# Search among crystals that contain lanthanum for a target shear modulus

This page records a search among 9 crystals that contain lanthanum for a shear modulus of 86.35 GPa, within 2.00 GPa. Each candidate is calculated in turn with CHGNet 0.3.0 in the chgnet package.

Values of volume per atom, known for each candidate from previous calculations, are summarised in the following table.

| candidate | volume per atom (Å³) |
|---|---|
| La2AlRuO6 (P4/mmm) | 11.9 |
| LaLu2AlO6 (Amm2) | 12.9 |
| K2La2V3O10 (I4/mmm) | 13.3 |
| La3Al2FeO9 (P4/mmm) | 11.5 |
| LaBi (rock salt) | 36.4 |
| LaN (rock salt) | 18.6 |
| La2ScFeO6 (P4/mmm) | 13.0 |
| La2CdNiO6 (R-3) | 12.9 |
| La2TiNiO6 (P4/mmm) | 12.2 |

The candidates were chosen with the help of a trend seen in earlier results for crystals that contain lanthanum: where the volume per atom is larger, the shear modulus is mostly lower.

For La2ScFeO6, the first candidate, a shear modulus of 67.17 GPa is calculated.

Too low a value is found, so the search moves to a smaller volume per atom. For La3Al2FeO9, with 11.5 Å³, 87.19 GPa is obtained.

This crystal is therefore the one that was sought, and the search ends after two runs.